For Zr3HfO8 (I-42m), the biaxial strain in the (100) plane is varied until the calculated median optical transition energy equals 11.172 eV within 0.010 eV. All runs use r2SCAN (shifted to the DD-RSH-CAM gap) in VASP 6.6.1. Calculations are available only at the settings -0.75, 0, +0.75 and +1.5 %.

At 0 %, the first calculation yields 11.107 eV.

The first result falls short of the target. To learn which way the value changes, a second run is made at +1.5 %, and it yields 10.944 eV.

From the last two runs, a linear estimate puts the target at roughly −0.60 %. At −0.75 %, the nearest setting available, the result is 11.177 eV.

Since this value is within the tolerance of the target value, no further runs are needed.